**Screening crystals that contain hafnium for a prescribed minimum direct gap**

Which of 13 crystals that contain hafnium has a minimum direct gap of 3.0 eV, within 0.1 eV? Candidates are calculated one at a time with PBEsol+U in SIESTA.

Previous calculations give the mean nearest-neighbour distance of all candidates. They are shown in the following table.

```
candidate   structure  mean nearest-neighbour distance (Å)
SrHfTiPbO6      F-43m                               2.1476
HfSiO4         P2_1/c                               1.8298
HfTiPb2O6         R3m                               2.0972
Zr2HfTiSe8      I-42m                               2.5828
Ba2HfTiO6       Fm-3m                               2.1835
Sr2HfTiO6        I4/m                               2.1099
Zr2HfTiO8       P-4m2                               2.0431
HfTi2Pb3O9       Cmmm                               2.1179
Ba2HfTiO6      P4/mmm                               2.1810
HfO2           rutile                               2.0776
MgHfO3           P4mm                               2.0172
Zr2HfTiSe8      P-4m2                               2.6589
Zr2HfTiS8       P-4m2                               2.5159
```

The choice of candidates is guided by earlier results for crystals that contain hafnium. In these, the minimum direct gap is mostly smaller when the mean nearest-neighbour distance is larger.

Candidate 1 is Ba2HfTiO6 (P4/mmm). Its minimum direct gap is 2.4 eV. The result is below the target. A smaller mean nearest-neighbour distance is chosen next: Zr2HfTiO8, with 2.0431 Å, which gives 2.7 eV. From a straight line through the last two results, the target lies at a mean nearest-neighbour distance of about 1.9052 Å. The next candidate is HfSiO4, with 1.8298 Å. Its result is 3.0 eV. The crystal therefore meets the target. No further candidates were examined.